The task: find the biaxial strain in the (001) plane at which NiCu4Ag2Pt (P4/mmm) has a mean nearest-neighbour distance of 2.5743 Å, give or take 0.0010 Å. Calculations with PET-OMAD-S, run in UPET 0.3.1, will answer it. You cannot pick any value you like here. Runs are possible at -2.4, -1.2, 0, +1.2 and +2.4 %, and at no other settings.

Our first try is at -2.4 %, and it gives 2.5483 Å.
So far the value is too low. Since stretching a crystal usually moves its atoms apart, the next setting should lie on the side this points to, so we try 0 %. It gives 2.5554 Å.
The last step went the right way but not far enough, so we go further, to +1.2 %. This gives 2.5633 Å.
Using a straight line through the two latest results, the estimate is about +2.9 %. The closest setting we can use is +2.4 %, and it yields 2.5737 Å.
That is within the tolerance of the target, so the search is finished.